Calculations with PBEsol in VASP were used to find the share of Ba replaced by Sr at which the band gap of BaS (rock salt) is 2.12 eV, within 0.01 eV. There are no runs outside 0, 25, 75 and 100 %, so intermediate settings cannot be checked.

The initial calculation at 0 % gives 2.04 eV. Too low at the extreme setting means the remaining settings are all on one side. The next run uses 25 % and returns 2.08 eV.

The change was in the right direction but too small. A run at 100 % gives 2.28 eV. Between 25 % and 100 % the value crosses the target, so 75 % comes next. It gives 2.12 eV. That is close enough to 2.12 eV to be within the tolerance, so no further runs are needed.